## Which of the crystals that contain nitrogen comes closest to the wanted minimum direct gap

We want to find, among 11 crystals that contain nitrogen, one whose minimum direct gap is 2.0 eV to within 0.2 eV. Each candidate is calculated in turn with TPSS in VASP. These calculations start from structures that had already been relaxed with rev-vdW-DF2. For guidance, the table below gives the known mean atomic mass of each candidate.

| candidate | structure | mean atomic mass (u) |
|---|---|---|
| AlBN2 | P-6m2 | 16.5 |
| CaInH2N | P-6m2 | 34.2 |
| B6AsN5 | R32 | 17.5 |
| B6PN5 | R32 | 13.8 |
| Al3B3PN5 | P3m1 | 17.9 |
| AlB2N3 | Cmcm | 15.1 |
| BN | Fmm2 | 12.4 |
| BN | R3m | 12.4 |
| ScB2N3 | Cmcm | 18.1 |
| AlB4PN4 | Cm | 15.7 |
| InB2N3 | Cmcm | 29.7 |

Since earlier results for crystals that contain nitrogen show that those with a higher mean atomic mass mostly have a smaller minimum direct gap, we let the mean atomic mass guide which candidate comes next.

Starting with AlBN2, the minimum direct gap is 2.4 eV. That is too high, so a crystal with a higher mean atomic mass is next: ScB2N3, whose mean atomic mass is 18.1 u. It gives 2.1 eV. This crystal therefore fulfils the search, which ends after two runs.